# Selecting among crystals that contain selenium by volume per atom

The question here is which of 10 crystals that contain selenium has a volume per atom of 20.18 Å³, within 0.60 Å³, with the volume per atom calculated for one candidate at a time at the PBE level in VASP 6.6.1. Each candidate's mean atomic mass, known from the outset, is collected in the table that follows.

```
candidate,structure,mean atomic mass (u)
Zn2CdSeS2,Cmc2_1,64.4
ZnSe,I-4m2,72.2
Ga2SnSe,P-6m2,84.3
Mg3CdSe4,Pm,62.7
TiPdSe4,P4mm,78.4
Pb4TeSe3,Pm-3m,149.2
SbSe5,P4/mmm,86.1
Mo2Se2S,P6/mmm,76.4
Be3CdSe4,P-43m,56.9
Be2Se,Cm,32.3
```

Earlier results for crystals that contain selenium show that those with a higher mean atomic mass mostly have a larger volume per atom, and this trend guided the choice of candidates.

1. Beginning with ZnSe, one obtains a volume per atom of 23.54 Å³.
2. As the result exceeds the target, the search turns to a crystal with a lower mean atomic mass, namely Be3CdSe4 (56.9 u), and obtains 20.20 Å³.

With a result of 20.20 Å³, Be3CdSe4 satisfies the target of 20.18 Å³, and the search ends after two runs.